Target density for ScInN2 (P4/mmm): search over strain along [001] under uniaxial stress

For ScInN2 (P4/mmm), the strain along [001] under uniaxial stress giving a density of 6.503 g/cm³ within 0.005 g/cm³ is located by calculations with PBEsol in Quantum ESPRESSO 7.5. Calculations are available only at the following settings: 0, +1, +2 and +3 %.

At +3 %, the first run yields 6.469 g/cm³. It is known that stretching a crystal usually lowers its density. As the value was too low, the search moved to +1 %, and the result was 6.533 g/cm³.

Linear estimation from the last two runs places the target near +1.9 %. The closest available setting, +2 %, gives 6.502 g/cm³. This meets the target within the tolerance. In total, three runs were needed.